We search 15 films with (001) faces for an ionisation energy of 4.55 eV, with a tolerance of 0.10 eV, calculating one candidate at a time with PBEsol in GPAW. From previous calculations we already know the band gap of each candidate. These values are collected in the following table.

| candidate | crystal structure | film | band gap (eV) |
|---|---|---|---|
| Na3AsS4(001) | I-43m | 17.5 Å | 1.54 |
| Li4PH(001) | I4_1/a | 9.0 Å | 1.41 |
| PbF2(001) | P2_12_12_1 | 12.1 Å | 4.12 |
| GaAs(001) | Pa-3 | 3.5 Å | 1.65 |
| Ge2Sn(001) | C2/m | 10.8 Å, H-capped | 0.50 |
| Si3Ge(001) | P2/m | 6.7 Å, H-capped | 0.95 |
| Ta2VN5(001) | – | 10 Å, V at the surface | 0.92 |
| ZrTiO4(001) | P2/c | 7.6 Å | 2.46 |
| HfGeO4(001) | I4_1/a | 7.9 Å | 3.56 |
| CaMoO4(001) | I4_1/a | 8.5 Å | 3.37 |
| PbSe(001) | rock salt | 9.1 Å | 0.65 |
| MgSe(001) | rock salt | 13.6 Å | 1.80 |
| ZnF2(001) | – | 8 Å, Zn at the surface | 3.45 |
| ZrO2(001) | rutile | 6.5 Å | 4.01 |
| SiGeO4(001) | P-42_1m | 11.1 Å | 0.93 |

Among films with (001) faces, a larger band gap has mostly gone with a higher ionisation energy in earlier results. This helps us decide which candidate to try.

We start with ZrO2(001). Its ionisation energy is calculated to be 6.51 eV.

Too high. A smaller band gap should help, so MgSe(001) is next, with a band gap of 1.80 eV. It gives 5.31 eV.

To bring the value down, we pick a crystal with a smaller band gap: Si3Ge(001), at 0.95 eV. This gives 4.58 eV.

As this falls within the tolerance, the search ends with this crystal, after three runs in total.